## Screening crystals that contain titanium for a target Young's modulus

We look among 10 crystals that contain titanium for one with a Young's modulus of 125 GPa, within 20 GPa. The Young's modulus is calculated for one candidate at a time, with PET-OMat-S in UPET 0.3.1.

Earlier calculations give the formation energy of each candidate:

```
candidate           formation energy (eV/atom)
TiTaN2 (Imm2)                           −1.388
ScTiB4 (Immm)                           −0.925
TiCoSi4 (Amm2)                          −0.294
HfTi2MoSi4 (Pm)                         −0.636
Ti4Ni4Si2GeSn (Pm)                      −0.639
TiNi2PdSi4 (Pm)                         −0.395
Ti2Al5Ag (P2)                           −0.156
Hf4TiCrC2N4 (Amm2)                      −1.307
BaTi2Sb2S (P4/mmm)                      −0.933
HfTi5Ge4 (P4/m)                         −0.649
```

This trend holds for crystals that contain titanium in earlier results: a higher formation energy mostly means a lower Young's modulus. It guides the next choice.

We start with ScTiB4. It gives 500 GPa. Too high, so a crystal with a higher formation energy is tried: TiCoSi4, at −0.294 eV/atom, which gives 120 GPa. The tolerance is met. The search is complete after two runs.